The aim is to determine the biaxial strain in the (110) plane at which the density of Cd2SiSnP4 (I-4) reaches 4.336 g/cm³ to within 0.010 g/cm³. The question is addressed through calculations with mBEEF in VASP. Runs were possible at -2.4, -1.2, 0, +1.2 and +2.4 % only, and the discussion below is confined to these settings.

Beginning at -1.2 %, the first run returns 4.473 g/cm³. At 0 %, the calculation gives 4.405 g/cm³. This setting was selected because the preceding value was too high and because stretching a crystal usually lowers its density. Linear estimation from the two latest runs suggests a setting of about +1.2 %. The nearest available choice, +1.2 %, is calculated next and yields 4.335 g/cm³. This is sufficiently close to the target value of 4.336 g/cm³, and the search ends here.